# Finding a crystal with a set effective electron mass among crystals with the rock-salt structure

Of 9 crystals with the rock-salt structure, we looked for one with an effective electron mass of 0.33 mₑ to within 0.01 mₑ, calculating the effective electron mass with WC in FLEUR for one candidate at a time. The geometries used here came from an earlier relaxation with PBEsol. From earlier calculations, the candidates had the following values of band gap:

```
candidate  band gap (eV)
LiCl                 6.4
PbTe                 0.6
MgO                  4.6
SrTe                 1.6
MgSe                 1.8
BaS                  2.0
CaSe                 1.9
NaBr                 4.1
NaH                  3.7
```

For crystals with the rock-salt structure, a larger band gap had mostly come with a larger effective electron mass in earlier results, so the search followed that trend.

1. The effective electron mass of NaH, the first candidate, was 0.47 mₑ.
2. The result was above the target, so SrTe came next, at a smaller band gap of 1.6 eV. It gave 0.33 mₑ.

That matched the target of 0.33 mₑ, so the search stopped after two runs.